## Which of the crystals of space group I-4m2 meets a set basal-plane phonon-limited electron mobility at 300 K

The aim was to find which of 12 crystals of space group I-4m2 had a basal-plane phonon-limited electron mobility at 300 K of 4398.61 cm²/(V s), within 500.00 cm²/(V s). The basal-plane phonon-limited electron mobility at 300 K was calculated for one candidate at a time with r2SCAN in VASP 6.6.1. The mobility also draws on other calculations: HSE06 bands from VASP, and GGA electron–phonon couplings from Quantum ESPRESSO. The table below records the effective electron mass of each candidate, taken from earlier calculations.

| candidate | electron mass (mₑ) |
|---|---|
| Ga2BP3 | 0.345 |
| Al2GaSbAs2 | 0.197 |
| AlGa2Sb3 | 0.053 |
| Al2GaSb3 | 0.112 |
| AlIn2AsP2 | 0.110 |
| AlGa2As3 | 0.083 |
| MgZn2SeS2 | 0.197 |
| In3AsP2 | 0.050 |
| Zn2BeSeS2 | 0.214 |
| Al2GaBiAs2 | 0.054 |
| Al2BAsP2 | 0.339 |
| Al2GaAs2P | 0.340 |

The choice of candidates followed a trend seen in earlier results for crystals of space group I-4m2: where the effective electron mass was larger, the basal-plane phonon-limited electron mobility at 300 K was mostly lower.

The search began with AlGa2Sb3, which gave 13454.45 cm²/(V s). Too high. A larger effective electron mass was sought, and Zn2BeSeS2, at 0.214 mₑ, gave 458.57 cm²/(V s). Since the value fell short of the target, Al2GaSb3 was chosen for its smaller effective electron mass of 0.112 mₑ. Its result was 4159.96 cm²/(V s). It matched 4398.61 cm²/(V s) within the tolerance, which identified it as the crystal looked for. The search took three runs.